We search 8 crystals that contain calcium for an effective hole mass of 2.650 mₑ, allowing a tolerance of 0.100 mₑ. Each candidate is treated individually with VASP 6.6.1 at the PBEsol level.

The band gap of each candidate, known from earlier calculations, is listed below.

```
candidate,band gap (eV)
SrCaSb4O12 (P-31m),2.9
CaYScTe2Se2 (P2/m),0.5
CaTiSb2S6 (R3),0.7
CaCr2O4 (spinel),0.8
Ca5Se4O (I4/mmm),1.6
Ca3SeO2 (I4/mmm),2.1
CaAg2S2 (P-3m1),0.8
CaZnTe2 (R-3m),0.3
```

Within crystals that contain calcium, a larger band gap has mostly been found together with a larger effective hole mass in previous results, and this observation informs which candidate is examined next.

1. We begin with CaYScTe2Se2, for which the effective hole mass comes out as 0.264 mₑ.
2. The value lies below the target. The next candidate, Ca3SeO2, has a larger band gap of 2.1 eV and gives 0.388 mₑ.
3. The result being too low, the search proceeds to SrCaSb4O12, whose band gap of 2.9 eV is larger. It returns 3.443 mₑ.

The search ends without a crystal meeting the target of 2.650 mₑ. Given the computed values and the selection rule, a suitable crystal should have a band gap in the range 2.1 eV to 2.9 eV, yet no untried candidate lies in that range. The nearest value, 3.443 mₑ, was obtained for SrCaSb4O12.